At what strain along [100] under uniaxial stress does the uniaxial stress of CaCo2O4 (Pnma) reach 1.3 GPa, to within 0.3 GPa? We answer this with calculations using PBEsol in VASP 6.6.1. The choice is restricted to -1, -0.5, +0.5 and +1 %, since these are the only settings at which a run can be made.

Starting at −0.5 %, we find −1.4 GPa. So far the value is too low. Physics gives a clear hint here: more stretching needs more tensile stress. Following that hint, we move to +1 % and obtain 2.7 GPa. By a straight-line estimate from the two latest runs, we need about +0.49 %. The closest setting is +0.5 %, which gives 1.4 GPa. That is close enough to the target of 1.3 GPa, so we stop.

For reference, every run from the steps above is collected in the following table, in the order in which it was made.

```
strain (%),uniaxial stress (GPa)
-0.5,-1.4
1,2.7
0.5,1.4
```